## Tuning the mean nearest-neighbour distance of LiF (rock salt) by pressure

I now ask what pressure brings the mean nearest-neighbour distance of LiF (rock salt) to 1.957 Å, allowing a tolerance of 0.002 Å. To find out, I carried out a series of PBE+D3(BJ) calculations in Quantum ESPRESSO. The available data are limited to the settings 0, 1.5, 3, 4.5 and 6 GPa.

The first run, at 1.5 GPa, gives 1.984 Å.

It is known that pressure usually brings the atoms closer together. With the current value too high, this points me towards 3 GPa, where the result is 1.972 Å.

The straight line through the previous two results meets the target near 4.9 GPa. I chose 4.5 GPa as the closest setting and obtained 1.961 Å.

That step was in the right direction but too short. The next run, further on at 6 GPa, gives 1.951 Å.

The closest I can get is 4.5 GPa, which gives 1.961 Å. The target of 1.957 Å lies between the results for 4.5 GPa and 6 GPa, neighbouring settings with no other available setting between them, and neither is within the tolerance. Joining the two results by a straight line, I find the target at about 5.1 GPa.